For SiC (zinc blende), we search for the thickness of a hydrogen-capped film with (110) faces that brings the band gap to 2.00 eV within 0.04 eV. Each run is a PBE calculation in GPAW 26.7.0. For this question the available settings are 6.2, 9.3, 12.4 and 15.5 Å. Intermediate values cannot be run.

We start at 15.5 Å and obtain 1.68 eV. Because the first run already sat at the end of the range and came out too low, every remaining setting lies on one side of it. We therefore continued with 12.4 Å and obtained 1.81 eV. The last step went the right way but not far enough, so we go on to 9.3 Å. It gives 2.02 eV. That is close enough to the target of 2.00 eV, and the search stops after three runs.